Finding the biaxial strain in the (110) plane at which GaAlAs2 (P-4m2) reaches a target basal-plane lattice thermal conductivity at 300 K

I search for the biaxial strain in the (110) plane that brings the basal-plane lattice thermal conductivity at 300 K of GaAlAs2 (P-4m2) to 33.6 W/(m K) ± 0.2 W/(m K), calculating with PBEsol in GPAW 26.7.0. I can run calculations only at the following settings: -1.2, 0, +1.2 and +2.4 %.

I start at 0 % and obtain 36.3 W/(m K). That is too high, and one run does not show which way to go, so I try +1.2 %. It gives 35.8 W/(m K). Since the last step helped but did not suffice, I go further, to +2.4 %, and obtain 33.7 W/(m K). The value is close enough to 33.6 W/(m K), so I end the search after three runs.